The task is to find which of 12 crystals of space group Cm has a band gap of 2.101 eV, within 0.090 eV. The band gap is calculated one candidate at a time with optB86b-vdW in VASP. The structures were not relaxed with the same method. That step had been done with PBEsol beforehand.

The mean atomic mass of every candidate was known beforehand. Here it is:

```
candidate,mean atomic mass (u)
ZnCd2HgTe4,125.15
ZnCd2HgSe4,100.83
MnCdPI,81.31
Ta5NbN6,90.14
Mg3Cd4Te6Se,97.65
AlGa3In2P6,54.30
Ta3NbO10,56.84
AlGaO3,28.94
Ta5WN6,97.72
MgZnCd3Te5,106.49
MgZnPb3Te5,134.93
Al3Ga2InN6,34.94
```

A helpful pattern from earlier work on crystals of space group Cm is that those with a higher mean atomic mass mostly have a smaller band gap. We can use that to decide which candidate to try.

The first candidate is ZnCd2HgSe4, and its band gap comes out at 0.000 eV. This is less than the target, which points toward a lower mean atomic mass. Al3Ga2InN6, with 34.94 u, gives 2.127 eV. That is close enough to 2.101 eV, so the search stops with this crystal.